Adjusting the strain along [1-100] under uniaxial stress to set the volume per atom of AlN (wurtzite)

Calculations at the PBEsol level in SIESTA were used to locate the strain along [1-100] under uniaxial stress at which AlN (wurtzite) attains a volume per atom of 10.648 Å³, to within 0.009 Å³. Runs can be carried out only at -1.2, 0, +1.2 and +2.4 %, with no intermediate settings.

A first calculation at 0 % gives a value of 10.525 Å³. With the current value too low, the choice of the next setting follows from the fact that stretching a crystal usually gives it more volume. Accordingly, +2.4 % is calculated next and yields 10.652 Å³.

This agrees with the target of 10.648 Å³ within the tolerance, and the search therefore ends here. By interpolating between the calculated points, we estimate that exactly 10.648 Å³ is reached near +2.32 %.